The question is at which biaxial strain in the (111) plane the volume per atom of BP (zinc blende) reaches 10.8 Å³, within 0.1 Å³. I approached it with PBEsol+D3(BJ) calculations in GPAW. Please keep in mind that only -3.6, -2.4, -1.2 and 0 % can be computed. Intermediate settings are not accessible.

At -3.6 %, the calculation gives 10.6 Å³. Because stretching a crystal usually gives it more volume, and the current value is too low, the appropriate next step is -2.4 %. The run there gives 10.8 Å³. This lies within the tolerance, so the search ends here.